I want to find the biaxial strain in its plane at which Mo2Te3S (single layer) has a mean nearest-neighbour distance of 2.6385 Å, within 0.0030 Å. For this I use Stillinger-Weber in LAMMPS 22 Jul 2025. For this question I work with the settings 0, +1.2, +2.4 and +4.8 % only, because those are the ones at which a run can be done.

Starting at +2.4 %, I find 2.6068 Å. The value so far is too low. Since stretching a crystal usually moves its atoms apart, I move to +4.8 %, which gives 2.6376 Å. This is near enough to 2.6385 Å, and the search is finished.